# A wanted density of states near the Fermi level for In (I4/mmm), reached by changing the share of In replaced by Gd

The density of states near the Fermi level of In (I4/mmm) should reach 0.481 states/eV per atom within 0.020 states/eV per atom. The share of In replaced by Gd is varied to find the point. Method: PBEsol+SOC, program: VASP. The input structures had been relaxed with PBEsol first. The available settings are 0, 3.12, 6.25 and 12.5 %. No others can be run.

Run 1, at 3.12 %: 0.536 states/eV per atom. This is too high. One run does not show which way to go, so a second run is made at 12.5 %. It gives 0.720 states/eV per atom. A straight line through the last two runs reaches the target at about 0.3 %. The nearest available setting is 0 %. It gives 0.428 states/eV per atom. The search ends without a match. Settings 0 % and 3.12 % bracket the target of 0.481 states/eV per atom. Neither is close enough. 0 % comes closest, with 0.428 states/eV per atom. Interpolating between the two gives about 1.5 %.